Screening films with (11-20) faces for a prescribed surface energy

Which of the 9 films with (11-20) faces has a surface energy of 2.058 J/m²? A result within 0.050 J/m² is accepted, and the surface energy is obtained for each candidate separately from PET-OMat-S calculations in UPET.

Earlier calculations give the mean nearest-neighbour distance of the candidates, which is tabulated below.

| candidate | crystal structure | film | mean nearest-neighbour distance (Å) |
|---|---|---|---|
| GaInAsP(11-20) | P3m1 | 6.1 Å | 2.44 |
| AlInAsP(11-20) | P3m1 | 10.3 Å | 2.45 |
| MgHg2S3(11-20) | P3m1 | 8.2 Å | 2.47 |
| NiPdGe(11-20) | P3m1 | 4.1 Å | 2.45 |
| ZrHfNi2Sn2(11-20) | R3m | 4.2 Å | 2.49 |
| Si3Sn2Pb3(11-20) | P3m1 | 4.4 Å | 2.63 |
| In2SbAs(11-20) | R3m | 6.7 Å | 2.75 |
| Cd2TeSe(11-20) | R3m | 8.9 Å | 2.69 |
| Zr2CS(11-20) | P6_3/mmc | 5.1 Å | 2.33 |

Earlier results for films with (11-20) faces show a tendency for a larger mean nearest-neighbour distance to go with a lower surface energy, and this tendency guides the search. A first calculation is made for Si3Sn2Pb3(11-20), giving 0.264 J/m². The value lies below the target. A candidate with a smaller mean nearest-neighbour distance is therefore needed, and Zr2CS(11-20), with 2.33 Å, is calculated, giving 2.059 J/m². This crystal is therefore the one sought, and the search is ended.